The question is this. At which pressure does the lattice parameter c of H5C5N3O (P-1) reach 9.4775 Å, within 0.0500 Å? We answer it with calculations using HSE06+D3(BJ) in the unnamed plane-wave code. Not every setting can be computed. The runs are limited to 0, 2, 4, 6 and 8 GPa.

The search begins at 0 GPa, and this run gives 9.8822 Å. Here the result is too high. Since pressure usually shortens the lattice parameters, we can tell where to look rather than guess. The next run uses 4 GPa, and it yields 9.2308 Å. The last two runs define a straight line. It meets the target at about 2.5 GPa, so we take the nearest setting, 2 GPa. The result is 9.4606 Å. This is within the tolerance of the target, so the search ends after three runs.